We look for the biaxial strain in the (010) plane that gives ZrTi3O8 (Cm) a volume per atom of 11.73 Å³, within 0.05 Å³, using rigid-ion Morse calculations in LAMMPS. Keep in mind that calculations are possible at -3, -1.5, 0, +1.5 and +3 % only.

The first run, at 0 %, gives 12.20 Å³. So far the result is too high, and it is known that stretching a crystal usually gives it more volume. The search therefore continues with -3 % and obtains 11.71 Å³. The target of 11.73 Å³ is now met within the tolerance, and the search is complete.